Screening crystals of space group P3m1 for a chosen volume per atom

We search 13 crystals of space group P3m1 for one with a volume per atom of 16.17 Å³, within 0.50 Å³. Each candidate is calculated separately with GFN1-xTB in tblite 0.8.0. We already have the mean atomic mass for each crystal, listed below.

```
candidate   mean atomic mass (u)
TaSi5Ge3C3                    48
Si5PbC6                       35
Ga3SbAs4                      79
Al2Ga6As7P                    64
CuAgCl2                       61
In3AsP2                       80
Ga3InAsN3                     55
W2Mo2TeSe7                   103
Si4Ge7Sn                      62
TaW3SeS7                      86
TaSi7C8                       30
W3MoSe4S4                     91
Si4PbC5                       38
```

Among crystals of space group P3m1, mean atomic mass and volume per atom mostly rise together: a higher mean atomic mass tends to mean a larger volume per atom. This guides our choice.

1. The first candidate is W2Mo2TeSe7. Its volume per atom comes out as 19.35 Å³.
2. Since the result is too high, the next candidate has a lower mean atomic mass: W3MoSe4S4, at 91 u, giving 17.97 Å³.
3. From the last two results, a straight line gives about 75 u for the mean atomic mass. We take Ga3SbAs4 (79 u) and get 25.26 Å³.
4. Against the rule of thumb, Ga3SbAs4 moves away from the target. The mean atomic mass is not all that matters. Since the result is too high, the next candidate has a lower mean atomic mass: Si4PbC5, at 38 u, giving 12.32 Å³.
5. The linear estimate is a mean atomic mass of about 50 u. The closest remaining candidate is TaSi5Ge3C3, at 48 u, which gives 16.39 Å³.

The result meets the target of 16.17 Å³, so this is our crystal.